At which pressure does the volume per atom of HfN (rock salt) reach 11.85 Å³, within 0.02 Å³? We answer this with PBE calculations in the unnamed plane-wave code. The available runs cover -2, -1, 0, 0.3, 0.7, 1.5, 3, 5, 7.5 and 10 GPa, and no other settings.

The first run, at −1 GPa, gives 11.80 Å³.

The current value is too low. We know that pressure lowers the volume per atom. That points to −2 GPa as the next setting, and it gives 11.85 Å³.

We are within the tolerance now, so the search stops here after two runs.